Using PBEsol in VASP, we determine at which pressure the volume per atom of WMoN2 (P-6m2) comes to 9.569 Å³, within 0.020 Å³. Calculations are available only at the following settings: 0, 5, 10 and 20 GPa.

A first calculation at 0 GPa yields 10.014 Å³. The value so far is too high. Since pressure lowers the volume per atom, the next setting to try is 5 GPa, which gives 9.889 Å³.

A linear estimate from the last two results puts the target near 17.8 GPa. We run the closest available setting, 20 GPa, and obtain 9.559 Å³. This meets the target within the tolerance, and the search stops after three runs.

The table below lists every run described above, in the order in which it was carried out.

```json
[
  {"pressure (GPa)": 0, "volume per atom (Å³)": 10.014},
  {"pressure (GPa)": 5, "volume per atom (Å³)": 9.889},
  {"pressure (GPa)": 20, "volume per atom (Å³)": 9.559}
]
```